### Selecting from films that contain indium by surface energy

Among 14 films that contain indium, we seek one whose surface energy is 0.31 J/m², to within 0.04 J/m². Runs in the unnamed code with r2SCAN give the surface energy candidate by candidate.

The mean nearest-neighbour distance of each candidate is known from earlier calculations and appears below.

| candidate | crystal structure | film | mean nearest-neighbour distance (Å) |
|---|---|---|---|
| LiInO2(100) | I4_1/amd | 10.8 Å | 2.14 |
| InMo3Te3(0001) | P6_3/m | 11.5 Å | 2.79 |
| GaInAs2(11-20) | R3m | 10.4 Å | 2.49 |
| ScAlIn2N4(010) | Cm | 3.4 Å | 1.90 |
| InCdSbS(11-20) | R3m | 11.0 Å | 2.59 |
| Sc4InN5(100) | C2/m | 13.8 Å | 2.13 |
| LaInCu2O4(010) | C2/m | 9.1 Å | 1.91 |
| InAs(110) | rock salt | 16.0 Å | 2.77 |
| GaInAsP(010) | Cm | 10.3 Å | 2.43 |
| Ga3InSb2As2(11-20) | P3m1 | 6.4 Å | 2.52 |
| In8Ag3Au(111) | Pm-3m | 7.6 Å | 2.82 |
| InSb(110) | zinc blende | 14.1 Å | 2.83 |
| Ta4InTe4Se4(001) | F-43m | 5.6 Å | 2.62 |
| GaInF6(11-20) | R-3 | 10.3 Å | 1.88 |

In films that contain indium, a larger mean nearest-neighbour distance usually comes with a lower surface energy, according to earlier results. The search relies on this.

1. The candidate GaInAs2(11-20) goes first and gives 0.59 J/m².
2. The value is too high. Next comes Ta4InTe4Se4(001), with a larger mean nearest-neighbour distance of 2.62 Å, and it gives 0.32 J/m².

The value falls within the tolerance, which makes this the crystal the search looks for.